Which of 9 crystals of space group Pm-3m has a density of 7.13 g/cm³, within 0.40 g/cm³? The density is calculated with PBE+D4 in VASP, one candidate at a time. The mean atomic mass is already known for each candidate:

| candidate | mean atomic mass (u) |
|---|---|
| Ga | 70 |
| Au | 197 |
| Sb | 122 |
| Pd3PbC | 108 |
| B | 11 |
| Ge | 73 |
| Sr3SnO | 80 |
| Ca3AsP | 45 |
| LaB6 | 29 |

Among crystals of space group Pm-3m, a higher mean atomic mass has mostly gone with a higher density in earlier results. The choice of the next candidate relies on this, within crystals of space group Pm-3m only.

Ga comes first and gives 6.19 g/cm³. Too low: the search moves to a higher mean atomic mass, choosing Sr3SnO (80 u). The result is 4.87 g/cm³. Sr3SnO does not follow the rule of thumb, and the mean atomic mass evidently is not all that matters. The search goes on. The next candidate, Sb, has a higher mean atomic mass of 122 u and gives 7.00 g/cm³. This matches the target of 7.13 g/cm³ within the tolerance, so the crystal is the one looked for.